Finding the pressure that gives Si2GeSn3O12 (P2) the wanted effective electron mass

Our question is this: which pressure brings the effective electron mass of Si2GeSn3O12 (P2) to 0.32 mₑ, to within 0.01 mₑ? To find out, we run calculations with PBE in VASP. For this question, the runs are limited to 0, 2.5, 5 and 10 GPa. Other settings cannot be computed here.

The first run, at 2.5 GPa, gives 0.40 mₑ. This value is above the target. With only one run, we cannot yet tell which direction helps, so we try 5 GPa next and get 0.37 mₑ. A linear estimate based on the last two runs points to about 9.2 GPa. At 10 GPa, the nearest available setting, the result is 0.32 mₑ. That is close enough to the target of 0.32 mₑ, so the search stops here after three runs.